### Which of the crystals that contain palladium has the elastic constant C33 I need

I looked for a crystal among 12 crystals that contain palladium with an elastic constant C33 of 100 GPa, give or take 8 GPa. Each candidate was calculated in turn with SevenNet-0 in SevenNet 0.13.0. The volume per atom of each candidate is already known from earlier calculations, and I list it in the table below.

| candidate | volume per atom (Å³) |
|---|---|
| Fe2CoPd (P4/mmm) | 12.7 |
| PdPtSe2 (P-3m1) | 19.1 |
| Pd3GeSn2 (R-3m) | 18.7 |
| PdIrGe (P4/nmm) | 15.7 |
| CuPdSn2 (P-3m1) | 20.0 |
| CrPdSb2 (P-3m1) | 21.0 |
| YbPd5 (P6/mmm) | 18.2 |
| Au5PdSn6 (P-3m1) | 23.4 |
| CoNi2Pd (P-6m2) | 12.2 |
| AlAuPd6 (P4/mmm) | 15.6 |
| Co3NiPd4 (R-3m) | 13.4 |
| In2Pd3Ge (R-3m) | 17.8 |

For crystals that contain palladium, earlier results point to a pattern: a larger volume per atom usually comes with a lower elastic constant C33. That is what I went by here.

I began with CoNi2Pd and got 374 GPa.

Since the result is above the target, I picked Au5PdSn6, with a larger volume per atom of 23.4 Å³. Its result is 95 GPa.

That is close enough to 100 GPa, so the search ends with this crystal.